Screening crystals that contain gallium for a chosen band gap

The task: among 11 crystals that contain gallium, find one with a band gap of 1.825 eV, give or take 0.070 eV. Each candidate is calculated separately with rSCAN, using GPAW 26.7.0. A relaxation with r2SCAN provided the crystal structures for these calculations.

To guide the choice, we use the mean atomic mass, which is known for all candidates:

```
candidate   structure  mean atomic mass (u)
Ga4SbAs3         Pmm2                    78
ScAl2GaP4          Pm                    37
SrGaSiH          P3m1                    47
GaInSb2          C222                   107
LuAl2GaO6          R3                    39
AlGa3As2P2         Cm                    56
AlGa3As3P          Cm                    61
Ga4SbAsP2          Cm                    67
GaAlP2           P3m1                    40
GaIn3As4        Pm-3m                    89
Sc2GaIn3N6         Cm                    49
```

Earlier results for crystals that contain gallium show that those with a higher mean atomic mass mostly have a smaller band gap. We use this to guide the choice.

We start with GaIn3As4, which gives 0.000 eV.

Being below the target, the result points to a lower mean atomic mass. For AlGa3As3P (mean atomic mass 61 u), the calculation gave 1.428 eV.

Using a linear estimate through the last two points, we aim for a mean atomic mass of about 53 u. That leads us to AlGa3As2P2, with 56 u, and the result is 1.468 eV.

This is too low, so a crystal with a lower mean atomic mass is chosen next: Sc2GaIn3N6, with a mean atomic mass of 49 u. It gives 1.599 eV.

Drawing a straight line through the last two points, we expect the target near a mean atomic mass of 37 u. The closest candidate left is ScAl2GaP4, at 37 u. Its result is 1.811 eV.

That meets the target: ScAl2GaP4 gives 1.811 eV, close enough to 1.825 eV. The search took five runs.